### Search for a chosen band gap among crystals that contain zinc

Which of 16 crystals that contain zinc has a band gap of 2.1 eV, within 0.1 eV? The band gap is calculated for one candidate at a time, with PBE in Quantum ESPRESSO 7.5. The table lists the candidates with their known mean atomic mass.

```
candidate	structure	mean atomic mass (u)
Mg2ZnO3	C2/c	27.0
Sr2ZnP2	Ibam	60.5
Mg4Zn3O7	Imm2	29.0
Na2Zn2AgAu	P-6m2	80.3
Mn2ZnAl4Ni	Pmmm	42.7
TaZnN2	P-6m2	68.6
Zn2Cu	cubic Laves	64.8
Zn3In2Ni3	Pmm2	75.2
ZnCdO2	P-6m2	52.4
MgZn3O4	P-43m	35.6
SrZnNF	P4/nmm	46.5
Mg3ZnO4	C2/m	25.3
ZnSnTeSe	R3m	97.7
ZnSiCl6	R-3	38.3
Zn3TeSeS	Cm	72.5
Mg2ZnPbTe4	R3m	103.9
```

Among crystals that contain zinc, a higher mean atomic mass mostly goes with a smaller band gap, according to earlier results. The search made use of this. The search begins with Sr2ZnP2, which gives 0.8 eV. The result is too low. The next crystal, Mg2ZnO3, has a lower mean atomic mass of 27.0 u. It yields 2.5 eV. A straight line through the two latest results points to a mean atomic mass near 34.9 u. MgZn3O4 has a mean atomic mass of 35.6 u, the closest among those left. The result is 1.3 eV. By a linear estimate, the target lies at a mean atomic mass of about 29.9 u. The nearest candidate left is Mg4Zn3O7 (29.0 u). It gives 2.1 eV. This is the crystal that was looked for. No further crystals were checked.